Which of 12 films that contain chromium has a net spin moment per atom of 0.81 μB, to within 0.01 μB? To answer this, candidates are calculated one after another with r2SCAN in VASP.

The table below lists the mean nearest-neighbour distance of the candidates, taken from earlier calculations.

```
candidate       crystal structure    film  mean nearest-neighbour distance (Å)
NaCrSe2(11-20)               R-3m   3.7 Å                                 2.54
YCrO3(001)                   Pnma   5.2 Å                                 1.98
Nb2CrCN2(010)                Imm2   6.5 Å                                 2.09
CsCrCl3(100)                 C2/m  18.6 Å                                 2.64
CrCuS2(11-20)                 R3m   5.2 Å                                 2.25
KCrS2(11-20)                 R-3m   5.4 Å                                 2.50
NaCrS2(11-20)                R-3m   3.5 Å                                 2.40
NbCrO4(100)                 I-4m2   7.7 Å                                 1.90
CrSi2(0001)                P6_222   4.2 Å                                 2.45
HfTiCrN3(010)                Imm2   8.6 Å                                 2.09
CrO2(100)                P4_2/mnm   8.8 Å                                 1.84
Sr2CrO4(001)               I4/mmm  12.6 Å                                 2.11
```

The choice of candidates is guided by earlier results for films that contain chromium, in which a larger mean nearest-neighbour distance mostly accompanies a larger net spin moment per atom.

Sr2CrO4(001) is calculated first. Its net spin moment per atom is 0.29 μB.

The value is below the target. A larger mean nearest-neighbour distance is therefore sought, and CsCrCl3(100) (2.64 Å) is calculated next, giving 0.80 μB.

It is thus the crystal that was sought, and the search ends here.